## Which of the crystals of space group P3m1 meets a bulk modulus target

Of 16 crystals of space group P3m1, which reaches a bulk modulus of 43.19 GPa (tolerance 2.00 GPa)? Each candidate is calculated in turn with PET-OMAD-S+D3(BJ) in UPET. Earlier calculations give the following mean nearest-neighbour distance for the candidates.

```json
[
  {"candidate": "Al4TeSeS2", "mean nearest-neighbour distance (Å)": 2.4226},
  {"candidate": "Mg6TeSe3S2", "mean nearest-neighbour distance (Å)": 2.5050},
  {"candidate": "Zn2NCl", "mean nearest-neighbour distance (Å)": 2.0246},
  {"candidate": "AlGa2P3", "mean nearest-neighbour distance (Å)": 2.3363},
  {"candidate": "AlGa2As3", "mean nearest-neighbour distance (Å)": 2.4282},
  {"candidate": "Ga2AsP", "mean nearest-neighbour distance (Å)": 2.3582},
  {"candidate": "MgZnSe2", "mean nearest-neighbour distance (Å)": 2.4481},
  {"candidate": "Al3SbP2", "mean nearest-neighbour distance (Å)": 2.3906},
  {"candidate": "Mg3Te2S", "mean nearest-neighbour distance (Å)": 2.5805},
  {"candidate": "W4Te3Se5", "mean nearest-neighbour distance (Å)": 2.5633},
  {"candidate": "ZnHgSe2", "mean nearest-neighbour distance (Å)": 2.4857},
  {"candidate": "Mg3Te2Se", "mean nearest-neighbour distance (Å)": 2.6517},
  {"candidate": "W2Mo2TeS7", "mean nearest-neighbour distance (Å)": 2.4131},
  {"candidate": "ScGa5N6", "mean nearest-neighbour distance (Å)": 1.9484},
  {"candidate": "AlIn2AsP2", "mean nearest-neighbour distance (Å)": 2.4677},
  {"candidate": "Al4Te2SeS", "mean nearest-neighbour distance (Å)": 2.4988}
]
```

Among crystals of space group P3m1, those with a larger mean nearest-neighbour distance have mostly had a lower bulk modulus in earlier results. The choice follows this trend. For ScGa5N6, calculated first, the result is 178.33 GPa. The result is too high. The next candidate is Mg3Te2Se, with a larger mean nearest-neighbour distance of 2.6517 Å. It gives 40.67 GPa. Straight-line estimate: mean nearest-neighbour distance 2.6388 Å. Next: Mg3Te2S, at 2.5805 Å. Result 43.07 GPa. This crystal meets the target within tolerance, found after three runs. End of search.